The aim is to find the share of Pt replaced by Pd for which Pt4Si3Ge (Pm) has a density of 11.587 g/cm³, to within 0.200 g/cm³. Calculations with PBEsol, carried out in VASP 6.6.1, serve this purpose. Results can be obtained at 0, 25, 50, 75 and 100 %, and at no other settings.

At 0 %, the first run produces a value of 12.782 g/cm³. Because the initial run employed an extreme setting and its result exceeded the target, the search can continue in one direction only. The setting 25 % is taken next and yields 11.641 g/cm³. The value falls within the accepted tolerance, which brings the search to an end after two runs.